Films that contain magnesium screened by ionisation energy

Starting from 10 films that contain magnesium, candidates were calculated one by one with PBE in Quantum ESPRESSO to find one with an ionisation energy of 5.274 eV, within 0.080 eV. The table below lists the band gap of the candidates, taken from earlier calculations.

```
candidate         crystal structure                    film  band gap (eV)
CaMgH4(100)                  P2_1/m                  11.5 Å            2.6
Mg4CdS5(11-20)                  R3m                   6.1 Å            2.6
MgCd2Te3(11-20)                P3m1                   4.6 Å            2.2
Mg5ZnO6(100)                   C2/m                  19.2 Å            3.1
MgSn2O3(010)                 P2_1/m                   4.0 Å            2.0
BaSr2MgO4(11-20)                  –  8 Å, Mg at the surface            1.7
Mg6SiGe2(100)                  Immm                   4.5 Å            0.4
MgSnPb4S6(110)                 P2/m                   7.2 Å            1.4
SrMgTeSe(11-20)                 R3m                   6.5 Å            1.8
Mg2ZnSi3N6(010)                  Cm                   4.6 Å            1.1
```

Among films that contain magnesium, a larger band gap mostly went with a higher ionisation energy in earlier results, and the search made use of this. The first calculation, for Mg4CdS5(11-20), gave an ionisation energy of 6.029 eV. Being too high, this pointed to a crystal with a smaller band gap. The choice was SrMgTeSe(11-20), with 1.8 eV, and it gave 4.306 eV. From the last two results, a straight line pointed to a band gap of about 2.2 eV. The remaining crystal closest to this was MgCd2Te3(11-20), with 2.2 eV. Its result was 5.565 eV. A linear estimate from the last two results placed the target near a band gap of 2.1 eV. The closest remaining candidate was MgSn2O3(010), at 2.0 eV, which gave 4.820 eV. The search closed without a result. From the values obtained and the rule that guided the choice of candidates, the band gap sought lay between 2.0 eV and 2.2 eV. Of the candidates still untried, none fell between these limits. Among the crystals computed, MgCd2Te3(11-20) was closest, at 5.565 eV.